Finding the biaxial strain in the (0001) plane at which CuAuSn2 (P-3m1) reaches the wanted volume per atom

You want to know what biaxial strain in the (0001) plane brings the volume per atom of CuAuSn2 (P-3m1) to 21.93 Å³, give or take 0.05 Å³. I find out with PBE in VASP. The available runs cover -1.6, -0.8, 0, +0.8 and +1.6 %, with nothing in between.

Starting at 0 %, I get a value of 21.45 Å³. So far the value comes out too low. I choose +0.8 % next because stretching a crystal usually gives it more volume, and it gives 21.68 Å³. A straight line through the last two runs reaches the target at about +1.67 %. The nearest setting available is +1.6 %, and it gives 21.94 Å³. That is within the tolerance, and the search stops here.